Question: at which shear strain between [001] and [010] does the band gap of MgPb4Se2S3 (Cm) reach 0.861 eV, within 0.004 eV? Calculations with r2SCAN in VASP 6.6.1 are used to find out. Runs can be done only at 0, +1.5, +3 and +4.5 %.

Run 1, at 0 %, yields 0.942 eV.

Too high on the first run, which already used an extreme setting. The remaining choices all lie on one side. Trying +3 %: 0.876 eV.

The last step went the right way but not far enough. Further on, at +4.5 %, the value is 0.860 eV.

That is within the tolerance of the target, so the search stops here.